**The strain along [100] under uniaxial stress at which Se3Cl2 (P2_1/c) reaches a chosen transverse strain**

At which strain along [100] under uniaxial stress does the transverse strain of Se3Cl2 (P2_1/c) reach 0.5 %, within 0.1 %? To answer this I ran calculations with PET-MAD-S 1.6+D3(BJ) in UPET. The calculations can only be carried out at -2.4, -1.2, +1.2 and +2.4 %, so the answer is limited to these settings.

At −1.2 %, the first calculation gave 0.2 %.

It is known that a crystal that is stretched in one direction usually shrinks across it. As the value was too low, the next run used −2.4 %, and the result was 0.5 %.

With this result the target is met within the tolerance, after two runs.